We search 12 crystals that contain fluorine for one with a volume per atom of 13.49 Å³, within 0.20 Å³. One candidate at a time is calculated with PBE+U in VASP. For every candidate, the mean atomic mass is already known. It is listed in the table below.

| candidate | mean atomic mass (u) |
|---|---|
| Ba3CaMn4F16 (Cm) | 40.7 |
| GdTi3F15 (R3m) | 30.8 |
| V4Ni2O9F3 (Amm2) | 29.0 |
| MnCrCd2F10 (P2_1/c) | 37.3 |
| CsNi2F5 (Imma) | 43.2 |
| Rb2CoNiF6 (P4/mmm) | 40.3 |
| LiYCo2F8 (I422) | 30.5 |
| Na2VOF5 (P3_1) | 23.1 |
| Ni6OF11 (Amm2) | 32.1 |
| KCo2F5 (Imma) | 31.5 |
| BaFeAgF6 (P-31c) | 46.1 |
| TlFeNiF6 (C2/c) | 48.1 |

The choice is guided by earlier results for crystals that contain fluorine. In these, the crystals with a higher mean atomic mass mostly also have a larger volume per atom.

Candidate 1 is Rb2CoNiF6, with a calculated volume per atom of 14.38 Å³.

This is too high, so the next candidate should have a lower mean atomic mass. We take MnCrCd2F10, whose mean atomic mass is 37.3 u. It gives 14.82 Å³.

MnCrCd2F10 gives a result further from the target, although the rule of thumb suggested otherwise. Other factors besides the mean atomic mass play a role. The search continues. To lower the result, we choose a lower mean atomic mass. The candidate KCo2F5 (31.5 u) gives 15.25 Å³.

For KCo2F5, the value went the wrong way, contrary to the rule of thumb. This shows that the mean atomic mass is not the only factor. We continue. To lower the result, we choose a lower mean atomic mass. The candidate Na2VOF5 (23.1 u) gives 13.39 Å³.

The value is within the tolerance. This crystal is therefore the one sought, and the search ends after four runs.